Finding the pressure that gives Co3RuSi8 (R-3m) a chosen mean nearest-neighbour distance

Using the unnamed code with PBE, we search for the pressure at which Co3RuSi8 (R-3m) reaches a mean nearest-neighbour distance of 2.3025 Å, within 0.0010 Å. Calculations are available only at the following settings: 0, 2.5, 5 and 7.5 GPa.

The first run, at 0 GPa, gives 2.3126 Å.

The value so far is too high. Since pressure usually brings the atoms closer together, the next setting should lie on the side this indicates, so we try 2.5 GPa. It gives 2.3022 Å. This is within the tolerance of the target, so the search ends here.